The aim is to find the thickness of a hydrogen-capped film with (110) faces at which SiGe (zinc blende) has a band gap of 1.41 eV, to within 0.06 eV. Each run uses PBEsol in GPAW. Calculations are available only at 3.9, 5.9, 7.9 and 9.8 Å.

The first run, at 3.9 Å, gives 2.09 eV.

A value too high at the extreme setting leaves settings on one side only. Of these, 5.9 Å comes next. Its result is 1.44 eV. With the target at 1.41 eV, the result falls within the tolerance. The search therefore stops.